Matching a wanted elastic constant C44 within crystals of space group P-43m that contain selenium: a computational search

We search 12 crystals of space group P-43m that contain selenium for one with an elastic constant C44 of 14.3 GPa (to within 0.8 GPa), calculating candidates one by one with PET-OMat-S in UPET 0.3.1. The table below lists the formation energy for every candidate, taken from earlier calculations.

```
candidate	formation energy (eV/atom)
Mg4TeSe3	-1.14
Cd4TeSe3	-0.57
Zn4TeSe3	-0.64
Hg4TeSe3	-0.18
Na3CaYSe4	-1.29
Na3YMgSe4	-1.13
ZnCd3Se4	-0.64
Na2Cd3Se4	-0.73
Mg3Ag2Se4	-0.81
Cu3AsSe4	-0.15
Mg3ZnSe4	-1.11
Na3YZnSe4	-0.98
```

For crystals of space group P-43m that contain selenium, earlier results suggest that the elastic constant C44 is mostly higher where the formation energy is higher, and the search follows this trend.

1. The first result, for Na3YMgSe4, is 5.9 GPa.
2. The result is below the target. Next is Mg3Ag2Se4, with a higher formation energy of -0.81 eV/atom, giving 14.3 GPa.

This crystal is the one we were looking for, and the search ends here after two runs.